# The density of GaInN2 (R3m) as a function of biaxial strain in the (0001) plane

Using PBE in VASP, we search for the biaxial strain in the (0001) plane that gives GaInN2 (R3m) a density of 6.445 g/cm³, within 0.020 g/cm³. Only the settings -3.6, -2.4, -1.2 and 0 % were available for the calculations.

The first run, at 0 %, gives 6.343 g/cm³. The value so far is too low. Since stretching a crystal usually lowers its density, the next setting should lie on the side that corrects this, so we try −2.4 %, which gives 6.576 g/cm³. From the last two runs, a linear estimate gives about −1.1 %. We take the nearest available setting, −1.2 %, and obtain 6.457 g/cm³. The result is within the tolerance, so the search is complete after three runs in total.

For reference, every run from this section is collected in the following table, in the order it was carried out.

```
strain (%)  density (g/cm³)
0                     6.343
−2.4                  6.576
−1.2                  6.457
```